It was to be found at which biaxial strain in the (001) plane the volume per atom of Si5Ge4C (I-4m2) comes to 19.7 Å³, within 0.1 Å³. For this, calculations were run with PBE in VASP 6.6.1. Calculations are restricted to the settings -1, 0, +1 and +2 %, and no others can be run.

A value of 19.2 Å³ was obtained from the first run, at 0 %. The run so far gave a value that is too low, and stretching a crystal usually gives it more volume. This points towards +2 %, which was run next and gave 19.7 Å³. The target of 19.7 Å³ is met within the tolerance, so no further runs were needed.